## Minimum direct gap across sheets that contain tungsten: finding a match to the target

Here 13 sheets that contain tungsten are screened for a minimum direct gap of 1.594 eV, with a tolerance of 0.040 eV, by calculating one candidate after the other with r2SCAN+rVV10 in VASP.

Earlier calculations already give the mean nearest-neighbour distance for every candidate, as listed here:

| candidate | form | mean nearest-neighbour distance (Å) |
|---|---|---|
| WSeS | 3 layers | 2.453 |
| W2TeS3 | single layer | 2.453 |
| W2Te3S | 2 layers | 2.563 |
| WMoSe2S2 | 2 layers | 2.447 |
| WMoTe3Se | 2 layers | 2.628 |
| WMo3O12 | single layer | 1.794 |
| WS2 | 3 layers | 2.405 |
| WTeS | single layer | 2.525 |
| WSe2 | 2 layers | 2.529 |
| WTe2 | 4 layers | 2.726 |
| WMoSeS3 | single layer | 2.421 |
| WMoO6 | single layer | 1.776 |
| WMoSe4 | single layer | 2.530 |

In earlier results for sheets that contain tungsten, those with a larger mean nearest-neighbour distance have mostly had a smaller minimum direct gap, and this guides the choice here. First up is WMoO6, with a result of 2.562 eV. That is too high, so the next candidate should have a mean nearest-neighbour distance that is larger: WS2, with 2.405 Å. It gives 1.935 eV. Being too high, this calls for a candidate with a mean nearest-neighbour distance that is larger. WMoTe3Se, at 2.628 Å, gives 1.229 eV. A straight line through the last two results puts the target at a mean nearest-neighbour distance of about 2.513 Å. Of the remaining candidates, WTeS comes closest at 2.525 Å, and it gives 1.679 eV. A linear estimate from the last two results points to a mean nearest-neighbour distance of roughly 2.544 Å. The nearest remaining crystal is WMoSe4 (2.530 Å), and its result is 1.594 eV. The result for WMoSe4 is 1.594 eV, close enough to 1.594 eV, so the search stops there after five runs.